Finding the biaxial strain in the (001) plane that gives TaWC2 (P4/mmm) a target density

This workflow searches for the biaxial strain in the (001) plane that brings the density of TaWC2 (P4/mmm) to 15.565 g/cm³ (tolerance 0.030 g/cm³). Each run is a PET-OMAD-S calculation in UPET. The workflow supports runs at the following settings only: -1.5, -0.75, 0, +0.75 and +1.5 %.

The search begins with a run at -0.75 %. The result is 15.390 g/cm³. At this point the result is too low. It is known that stretching a crystal usually lowers its density, so the search moves to -1.5 %, obtaining 15.564 g/cm³. The result is close enough to 15.565 g/cm³, and the search stops here after two runs.